To find the share of As replaced by P for which the heat capacity at 300 K of InAs (zinc blende) is 23.00 J/(K·mol of atoms) (within 0.06 J/(K·mol of atoms)), I ran a series of PBEsol calculations in VASP. Only 0, 25, 50, 75 and 100 % can be used as settings.

The first run, at 0 %, gives 23.85 J/(K·mol of atoms). First run: an extreme setting, and the value is too high. There is nothing further out in that direction, so the search moves the other way. 50 % gives 23.29 J/(K·mol of atoms).

A straight line through the last two runs reaches the target at about 76 %. The nearest available setting is 75 %, which gives 22.98 J/(K·mol of atoms). This falls within the tolerance, which ends the search after three runs.

I summarize every run from this section in the following table, in the order in which it was made.

<table>
<tr><th>share replaced (%)</th><th>isobaric heat capacity at 300 K (J/(K·mol of atoms))</th></tr>
<tr><td>0</td><td>23.85</td></tr>
<tr><td>50</td><td>23.29</td></tr>
<tr><td>75</td><td>22.98</td></tr>
</table>